CsAgO (I4/mmm): finding the biaxial strain in the (001) plane that gives a wanted volume per atom

This entry tracks a search for the biaxial strain in the (001) plane that brings the volume per atom of CsAgO (I4/mmm) to 28.2 Å³, within 0.1 Å³, using PBE calculations in the unnamed plane-wave code. Calculations are available only at the following settings: -2, -1, 0, +1 and +2 %.

The search begins at 0 %, which gives 28.5 Å³. The value so far is too high. Since stretching a crystal usually gives it more volume, the next setting to try is −1 %, which gives 28.1 Å³. The search is finished: the result lies within the tolerance, reached in two runs. To hit 28.2 Å³ exactly, interpolation between the runs suggests a setting of about −0.75 %.